Question for this entry: at which biaxial strain in the (001) plane does the minimum direct gap of GeSnSe2 (Pmc2_1) come to 0.97 eV (within 0.01 eV)? I answer it with G0W0@PBEsol runs in VASP. Geometries: relaxed earlier with rev-vdW-DF2, then kept fixed for these calculations. I can only run the calculations at -1.5, -0.75, 0 and +1.5 %.

First setting tried: 0 %. Result: 1.16 eV. Above target. One run is not enough to choose a direction, so next is −1.5 %, giving 0.97 eV. That matches 0.97 eV within tolerance. Done.